## Search over share of S replaced by Se for a wanted density of PbS (rock salt)

The aim was to find the share of S replaced by Se at which the density of PbS (rock salt) reached 7.31 g/cm³, within 0.03 g/cm³. Calculations with MACE-MPA-0 in MACE 0.3.16 were used to answer this. The workflow allowed runs at 0, 25, 50, 75 and 100 % and at no other settings.

Starting at 100 %, the calculated value was 7.86 g/cm³. A value that was too high came from the first run, which had used the setting at the end of the range. The search therefore continued with 50 % on the only side left, and this run gave 7.57 g/cm³. From the last two runs, a linear estimate placed the target near 5 %. The nearest available setting, 0 %, gave 7.29 g/cm³. This met the tolerance, and no further runs were needed. In total, three runs were made.

Each run from the steps above appears in the table below, listed in the order of execution.

| share replaced (%) | density (g/cm³) |
|---|---|
| 100 | 7.86 |
| 50 | 7.57 |
| 0 | 7.29 |